The aim here is to find the share of S replaced by Se that gives WS2 (R3m) a density of 9.193 g/cm³, within 0.080 g/cm³. All runs use rev-vdW-DF2, in Quantum ESPRESSO 7.5. Runs are available only at 0, 16.7, 50, 83.3 and 100 %.

At 16.7 %, the first run gives 7.905 g/cm³. The result is too low, but one run cannot show which way to move. A second run at 50 % gives 8.410 g/cm³. The result moved the right way, not far enough. The search goes on to 83.3 %, which gives 8.915 g/cm³. The direction was right, but the step was too small. A run further on, at 100 %, gives 9.157 g/cm³. The result is close enough to the target. The search took four runs.